Screening crystals that contain tantalum by band gap

Among 15 crystals that contain tantalum, which one reaches a band gap of 5.3 eV, within 0.2 eV? Calculations with HSE06 in VASP go through them one at a time. The structures used here had been relaxed beforehand with a different method, PBE.

Each candidate's mean atomic mass is already available. Here they are.

| candidate | mean atomic mass (u) |
|---|---|
| ScTaPb2S6 (Fm-3m) | 83.27 |
| TaNbN2 (Imm2) | 75.47 |
| Li2TaNbO6 (C2/c) | 38.37 |
| TaSbO5 (Cmcm) | 54.67 |
| TaTe4 (P4/mcc) | 138.27 |
| LaLuTa2O8 (P2) | 66.98 |
| ScTaO4 (P2_1/c) | 48.32 |
| YTaO4 (I-4m2) | 55.64 |
| CaTa2O6 (Fm-3m) | 55.33 |
| Ta2O5 (Pbam) | 63.13 |
| Li2TaPO6 (P4/m) | 32.18 |
| LiTaS2 (P6_3/mmc) | 63.00 |
| LaTa2AlO8 (C2) | 54.65 |
| TaAgO3 (R3c) | 67.36 |
| BaSrTbTaO6 (F-43m) | 66.08 |

In earlier results for crystals that contain tantalum, a smaller band gap mostly came with a higher mean atomic mass, so the mean atomic mass serves as a guide.

The first candidate is TaTe4, with a band gap of 0.0 eV.

The result is below the target. Moving to a lower mean atomic mass, we try TaAgO3 (67.36 u), which gives 3.3 eV.

Since the value falls short, we turn to Li2TaNbO6, with a lower mean atomic mass of 38.37 u. The result is 5.3 eV.

That matches 5.3 eV closely enough, so this crystal is the one.